Using biaxial strain in its plane to adjust the band gap of MoS2 (single layer)

For MoS2 (single layer), the band gap depends on the biaxial strain in its plane. We look for the setting that gives 1.510 eV, within 0.050 eV, using PBEsol in VASP 6.6.1. Runs can only be made at 0, +1, +2 and +4 %.

The first run, at 0 %, gives 1.815 eV. The first setting tried was the outermost one available. The value it produced was too high. Only one direction is left open. The next run uses +1 % and returns 1.645 eV. From the last two points, a straight line predicts the target at roughly +1.8 %. At +2 %, the nearest available setting, we get 1.406 eV. We have now tried +1 % and +2 %, which sit next to each other among the settings. Their results lie on either side of 1.510 eV, but neither is close enough. The best we can report is +2 %, with 1.406 eV. A straight line between the two points meets the target at roughly +1.6 %.